Search over biaxial strain in the (0001) plane for a target density in Hf2TiC3 (P-3m1)

This search looks for the biaxial strain in the (0001) plane at which Hf2TiC3 (P-3m1) has a density of 10.14 g/cm³, within 0.02 g/cm³. Each run uses PBE in VASP. Runs are available only at -1.5, -0.75, 0, +0.75 and +1.5 %.

The first setting is 0 %. It gives 10.35 g/cm³.

So far the result is too high. Because stretching a crystal usually lowers its density, the search moved to +0.75 %. That run gave 10.24 g/cm³.

A straight line through the last two runs reaches the target at about +1.43 %. The nearest available setting is +1.5 %. It gives 10.13 g/cm³.

The search finished after three runs. The last result is within the tolerance.